Target: an elastic constant C33 of 458 GPa within 7 GPa, among 10 crystals that contain chromium. Each candidate is calculated in turn with r2SCAN in VASP 6.6.1. Known volumes per atom of the candidates, taken from earlier calculations, are listed below.

```
candidate  structure  volume per atom (Å³)
ZrCrN2        P4/mmm                  10.9
CrSi2         P6_422                  11.6
Cr2Al         I4/mmm                  12.3
Cr2Ga         I4/mmm                  12.2
CrB3            R-3m                   7.9
HfCrC2        P4/mmm                  11.0
CrB2          P6/mmm                   7.9
CrAgS2           R3m                  18.3
HfCrN2        P4/mmm                  10.6
CrSi2         P6_222                  11.6
```

Earlier results for crystals that contain chromium show that a larger volume per atom mostly goes with a lower elastic constant C33. This guides the choice of candidates.

1. Starting with HfCrC2: elastic constant C33 474 GPa.
2. Above the target, so a larger volume per atom is tried next. CrSi2 (P6_422), at 11.6 Å³, gives 458 GPa.

This crystal is the one looked for, and the search ends here.